Which pressure gives CsGaO2 (Fd-3m) a density of 5.8 g/cm³, within 0.1 g/cm³? We answer this with PBEsol calculations in ABINIT. The answer has to come from a fixed set of settings, because runs are possible only at 0, 5, 10 and 15 GPa.

We begin at 0 GPa, which gives 5.3 g/cm³. So far the result is too low. We know that pressure raises the density. This points us to 10 GPa, and the run there gives 5.8 g/cm³. With this value inside the tolerance, the search is complete after two runs.